**Memo: effective hole mass requirement and candidate selection among crystals of three elements**

Using GPAW 26.7.0 with RPBE, 10 crystals of three elements are screened one at a time for an effective hole mass of 1.4 mₑ, within 0.1 mₑ. All geometries come from an earlier relaxation with PBE. Earlier calculations give the band gap for every candidate, as listed below.

| candidate | band gap (eV) |
|---|---|
| ZrSi5C6 (P3m1) | 0.95 |
| LiNbO3 (R-3c) | 2.50 |
| Si4Ge5Sn (Imm2) | 0.35 |
| AlInAs2 (R3m) | 0.51 |
| ZrGeO4 (Pmn2_1) | 1.81 |
| TiSiC2 (P6_3mc) | 1.04 |
| YTaO4 (P-4m2) | 2.43 |
| AlGa3O6 (Cm) | 2.53 |
| Al4GaSb5 (I-4) | 1.04 |
| SiSnC2 (P6_3mc) | 1.59 |

For crystals of three elements, earlier results link a larger band gap to a larger effective hole mass in most cases. The choice of candidates follows that trend.

The first candidate is SiSnC2, and its effective hole mass comes out as 0.5 mₑ. With the result too low, the search moves to YTaO4, whose band gap is 2.43 eV, a larger value. It yields 1.4 mₑ. This is the crystal the search was looking for, so it ends here.